Calculations with PBEsol in VASP 6.6.1, carried out for one candidate at a time, are used to find which of 12 films that contain copper has a work function of 4.3 eV within 0.1 eV. Each candidate's mean nearest-neighbour distance has been determined in earlier calculations. The values are as follows.

```
candidate,crystal structure,film,mean nearest-neighbour distance (Å)
CoCu(001),–,"7 Å, Co at the surface",2.4847
MnAl2Cu(110),P4/mmm,7.9 Å,2.5256
CuAuSn2(10-10),P-3m1,14.7 Å,2.6379
Cu2AgPt(110),Pmm2,4.4 Å,2.5794
NiCu3Ru(110),I4mm,7.1 Å,2.4423
Al3Cu4(100),C2/m,4.2 Å,2.4532
TiAl3CuPt(010),Amm2,5.5 Å,2.5966
CoCuPt(11-20),P3m1,4.0 Å,2.4153
LiInCuAu(110),F-43m,6.6 Å,2.6319
SrCu2As2(101),I4/mmm,3.9 Å,2.4903
Ti4CuAg(110),P4/mmm,8.2 Å,2.6498
NiCu5(100),C2/m,7.5 Å,2.4369
```

Earlier calculations on films that contain copper indicate that mean nearest-neighbour distance and work function mostly move in opposite directions: a larger mean nearest-neighbour distance usually accompanies a smaller work function. The candidates are chosen accordingly.

The first candidate is NiCu3Ru(110), with a work function of 4.8 eV.

Since the result is too high, Cu2AgPt(110) is chosen next for its larger mean nearest-neighbour distance (2.5794 Å). Its calculation yields 5.1 eV.

For Cu2AgPt(110), the value departs from the target rather than approaching it. The mean nearest-neighbour distance thus accounts for only part of the variation, and further candidates are needed. A result above the target calls for a crystal with a larger mean nearest-neighbour distance. The next candidate, Ti4CuAg(110) (2.6498 Å), gives 4.0 eV.

Joining the two latest results by a straight line gives a mean nearest-neighbour distance of roughly 2.6306 Å for the target. Among those left, LiInCuAu(110) (2.6319 Å) is nearest, and its result is 3.9 eV.

With LiInCuAu(110), the result moves away from the target, which shows that the mean nearest-neighbour distance is not all that counts. The search is continued. As the result falls short of the target, the next candidate has a smaller mean nearest-neighbour distance. This is TiAl3CuPt(010), at 2.5966 Å, which gives 4.2 eV.

This crystal thus meets the target of 4.3 eV within the tolerance and ends the search after five runs.